# Search over strain along [001] under uniaxial stress for a prescribed transverse strain in Ti4PtSi3 (Pm)

Calculations with SevenNet-l3i5 in SevenNet 0.13.0 were used to find the strain along [001] under uniaxial stress that brings the transverse strain of Ti4PtSi3 (Pm) to -1.2 % within 0.1 %. The computed settings are restricted to -3, -1.5, +1.5 and +3 %.

At -1.5 %, the first calculation yields 0.6 %. Because a crystal that is stretched in one direction usually shrinks across it and the present value is too high, setting +3 % was taken next. It gave -1.1 %. This value lies within the tolerance of the target, and the search stops here.